**Search among crystals of four elements for a target Young's modulus**

Target: a Young's modulus of 61 GPa (within 6 GPa) among 11 crystals of four elements. Candidates are calculated one at a time with SevenNet-l3i5 using SevenNet. Known mean nearest-neighbour distance of the candidates, from earlier calculations:

| candidate | structure | mean nearest-neighbour distance (Å) |
|---|---|---|
| RbKCd2F6 | Fm-3m | 2.43 |
| HfVSiC | R3m | 2.24 |
| Zr3Cu2Pd2Si2 | Amm2 | 2.56 |
| Ba2GaSbO6 | P4/mmm | 2.17 |
| NbAlPb2O6 | Fm-3m | 2.13 |
| Zr2HfTiN2 | Pm | 2.18 |
| Al3AsPN | P3m1 | 2.16 |
| BaCuRuAs2 | I-4m2 | 2.64 |
| Zn4CdCuO6 | Cm | 2.01 |
| CoWMoB2 | Cmmm | 2.11 |
| MgZnCd2Te4 | P3m1 | 2.79 |

Among crystals of four elements, a larger mean nearest-neighbour distance has mostly gone with a lower Young's modulus in earlier results. The choice of the next candidate relies on this, within crystals of four elements only.

Zn4CdCuO6 comes first and gives 74 GPa. This is too high, so a crystal with a larger mean nearest-neighbour distance is next: CoWMoB2, with 2.11 Å. It gives 298 GPa. CoWMoB2 does not follow the rule of thumb, and the mean nearest-neighbour distance evidently is not all that matters. The search goes on. The next candidate, MgZnCd2Te4, has a larger mean nearest-neighbour distance of 2.79 Å and gives 34 GPa. Linear estimate: a mean nearest-neighbour distance of about 2.72 Å. The nearest remaining candidate, BaCuRuAs2 (2.64 Å), gives 64 GPa. This crystal is the one that was looked for. No further candidates are checked.